This entry searches 11 crystals that contain selenium for a maximum zone-centre phonon frequency without LO shift of 256 cm⁻¹. A deviation of 10 cm⁻¹ is accepted. Each candidate is calculated in turn with PBE in VASP 6.6.1.

Each candidate has a mean nearest-neighbour distance from earlier calculations. These values are collected in the table.

| candidate | structure | mean nearest-neighbour distance (Å) |
|---|---|---|
| AlGaCu2Se4 | P-3m1 | 2.3546 |
| Hg4Te3Se | R3m | 2.8176 |
| GeSnSe2 | R3m | 2.8015 |
| Be2HgTe2Se | I-4m2 | 2.4670 |
| Zn2Cd2TeSe3 | Fmm2 | 2.5720 |
| ZnAg2SiSe4 | I-4 | 2.4299 |
| TiSe | NiAs type | 2.6090 |
| ZnSnSe2 | P4/mmm | 3.0104 |
| ZnAl2Se4 | spinel | 2.5150 |
| Li2ZnSeO | P4/mmm | 2.1629 |
| Ag2Se | I4/mmm | 2.7894 |

This search draws on earlier results for crystals that contain selenium. In those, the maximum zone-centre phonon frequency without LO shift was mostly lower when the mean nearest-neighbour distance was larger. The next candidate is chosen accordingly. The calculation for ZnSnSe2 comes first. Its maximum zone-centre phonon frequency without LO shift is 126 cm⁻¹. A result that is too low calls for a smaller mean nearest-neighbour distance. The candidate Ag2Se has 2.7894 Å. It yields 68 cm⁻¹. The step to Ag2Se went the wrong way. The rule of thumb does not always hold. The mean nearest-neighbour distance is one factor among others. A result that is too low calls for a smaller mean nearest-neighbour distance. The candidate Be2HgTe2Se has 2.4670 Å. It yields 482 cm⁻¹. If the last two results are joined by a straight line, the target corresponds to a mean nearest-neighbour distance of roughly 2.6430 Å. Among those not yet calculated, TiSe (2.6090 Å) is nearest, and the result is 252 cm⁻¹. This is the crystal sought. The search stops after four runs.